At which strain along [001] under uniaxial stress does the minimum direct gap of InAlSb2 (P-4m2) come to 0.46 eV, within 0.01 eV? Calculations with PBE+D4 in VASP 6.6.1 answer this. The settings that can be run are 0, +0.8, +1.6 and +2.4 %, and nothing in between.

We start at 0 % and obtain 0.53 eV.

Since the starting setting was an extreme one and its result came out too high, the search can only move in one direction. Trying +1.6 % gives 0.46 eV. That is close enough to 0.46 eV to lie within the tolerance, so the search stops after two runs.